We look for the share of Li replaced by Na that brings the maximum zone-centre vibration frequency of Li2O (antifluorite) to 372.9 cm⁻¹, with a tolerance of 10.0 cm⁻¹. The calculations use PBEsol as implemented in Quantum ESPRESSO 7.5. Runs are only possible at the following settings: 0, 25, 62.5, 87.5 and 100 %.

The first run, at 100 %, gives 350.9 cm⁻¹.

Next came 87.5 %, which gave 378.3 cm⁻¹. It was chosen because the first run, made at the outermost setting, had produced a value that was too low, leaving only the settings on one side. This meets the tolerance, and the search ends here, having taken two runs in total.